For MgO (rock salt), find the biaxial strain in the plane normal to [001] that gives a pressure of -5.31 GPa, within 0.30 GPa. Method LDA, program unnamed. Choice of setting is restricted to -3, -2.5, -2, -1.5, -0.5, +1, +1.5, +2, +2.5 and +3 %.

First run at -2 %: 5.54 GPa. Stretching a crystal lowers the pressure in it. With the value too high, this points to +2 %, which gives -4.29 GPa. A straight line through the last two results points to about +2.42 %. +2.5 % is the nearest setting and gives -5.20 GPa. That meets the target of -5.31 GPa within tolerance after three runs. Search complete.

All runs above are tabulated here in order of execution.

```
strain (%)	pressure (GPa)
-2	5.54
2	-4.29
2.5	-5.20
```